Which of the crystals that contain sulfur has the wanted Young's modulus?

The question is which of 11 crystals that contain sulfur has a Young's modulus of 48 GPa, within 2 GPa. It is answered by calculating the Young's modulus of the candidates one by one, with PET-MAD-S 1.6+D3(BJ) in UPET. The formation energy of each candidate is known from earlier calculations and is listed in the following table.

| candidate | structure | formation energy (eV/atom) |
|---|---|---|
| GaInS2 | R3m | -0.77 |
| LiGaS2 | I-42d | -1.28 |
| Li6La2SeC2S | Cm | -0.78 |
| GeSn2Se4S2 | Cm | -0.38 |
| MgZn2CdTeS3 | Pmm2 | -1.02 |
| MoSeS | R3m | -0.91 |
| WMoSe3S | Pm | -0.78 |
| Sn3Se4S2 | R3 | -0.48 |
| GeSnTeS3 | P1 | -0.39 |
| Hg5Se2S3 | R3m | -0.25 |
| Mo3Se2S4 | Cm | -0.96 |

Earlier results for crystals that contain sulfur show that those with a higher formation energy mostly have a lower Young's modulus. This is used to guide the choice of the next candidate. First, WMoSe3S is calculated, and a value of 84 GPa is found. A higher formation energy should bring the value down, so GeSn2Se4S2 is chosen, with -0.38 eV/atom. Its result is 49 GPa. With this crystal the target is reached, so no further candidates need to be calculated.